### Biaxial strain in the (10-10) plane as a control on the band gap of Al3InO6 (R3)

The task was to find the biaxial strain in the (10-10) plane that brought the band gap of Al3InO6 (R3) to 3.559 eV, within 0.007 eV. Calculations were done with PBE in VASP 6.6.1. Runs were possible only at -1.5, -0.75, 0, +0.75 and +1.5 %.

A first run at 0 % gave 3.498 eV. Too low, with no direction known from one run: the next run was at -1.5 % and gave 3.578 eV. The target lay between the results at -1.5 % and 0 %, so the next run was at -0.75 %, between them. It gave 3.543 eV. Between the neighbouring settings -1.5 % and -0.75 % the result passed the target of 3.559 eV, but both values were outside the tolerance. We therefore recorded -0.75 %, whose value of 3.543 eV was closest, and noted that a straight line between the two results reached the target at about -1.09 %.

The table below lists all runs described above, in the order in which they were made.

| strain (%) | band gap (eV) |
|---|---|
| 0 | 3.498 |
| -1.5 | 3.578 |
| -0.75 | 3.543 |